## Finding the share of I replaced by Br that gives Zn2PI (P3m1) a chosen band gap

What share of I replaced by Br gives Zn2PI (P3m1) a band gap of 0.6 eV, within 0.1 eV? r2SCAN calculations in GPAW 26.7.0 provide the answer. Calculations are available only at 0, 33.3, 66.7 and 100 %.

A first run at 33.3 % yields 0.9 eV.

The result lies above the target, and one run cannot tell which way to move. Trying 66.7 % gives 0.6 eV. That is close enough to 0.6 eV. The search needed two runs in all.